Calculations with PBE in VASP locate the share of S replaced by Se that brings the lattice parameter b of ZnHgTeS (Cm) to 4.3226 Å, within 0.0060 Å. The runs are restricted to 0, 25, 50, 75 and 100 %.

The first run, at 0 %, gives 4.2643 Å. Since the result at the extreme setting was already too low, the search continues on the one remaining side with 25 %, which gives 4.2955 Å. By a straight line through the two latest runs, the target lies at about 47 %, so 50 % is next, giving 4.3230 Å. The target of 4.3226 Å is thus met within the tolerance.